Calculations with LDA, performed in SIESTA 5.4.2, are used to find the share of C replaced by Ge at which TiTa2NbC4 (Cmmm) has a density of states near the Fermi level of 0.328 states/eV per atom, allowing a deviation of 0.001 states/eV per atom. Calculations are available only at the settings 0, 6.25, 12.5 and 25 %.

The search begins at 0 %, where the result is 0.313 states/eV per atom. The result of the first run, made at an end of the range, is too low. Only settings on one side are left, and 6.25 % comes next, giving 0.328 states/eV per atom. This meets the target of 0.328 states/eV per atom within the tolerance, and the search concludes after two runs.